**How to search crystals of space group Pmmm for a target Debye temperature**

The task is to pick, from 11 crystals of space group Pmmm, a crystal whose Debye temperature is 332 K, give or take 10 K. Each candidate is calculated in turn with PET-OMat-S, using UPET. Before we start, it helps to look at the known mean atomic mass of each candidate, listed below.

| candidate | mean atomic mass (u) |
|---|---|
| HfCrGa4 | 84.90 |
| ZrTiTa2Si4 | 76.67 |
| Fe2Co3Ni2Pt | 75.12 |
| Hf2GaRh | 132.40 |
| VCr3N4 | 32.87 |
| MnFe2Co2Ni7 | 57.95 |
| K3NaH4 | 18.04 |
| Al4NiCu2Ru | 49.35 |
| MnAlNiAu | 84.40 |
| SnPb3TeSe2S | 132.24 |
| NbCoRhRu | 88.95 |

Earlier results for crystals of space group Pmmm show that those with a higher mean atomic mass mostly have a lower Debye temperature. We can use this to guide our choice among the candidates.

The first candidate is HfCrGa4. Its Debye temperature comes out as 250 K. Too low. So the next pick has a lower mean atomic mass. MnFe2Co2Ni7, with 57.95 u, gives 478 K. If we draw a straight line through the last two results, it reaches the target at a mean atomic mass of roughly 75.21 u. The closest remaining candidate is Fe2Co3Ni2Pt (75.12 u), which gives 427 K. The result is above the target. Moving to a higher mean atomic mass leads to MnAlNiAu, whose mean atomic mass is 84.40 u. The calculation gives 306 K. From a straight line through the two most recent results, we aim for a mean atomic mass of about 82.41 u. The nearest candidate left is ZrTiTa2Si4, at 76.67 u, and the calculation gives 330 K. That is within the tolerance, which means we have found the crystal we wanted.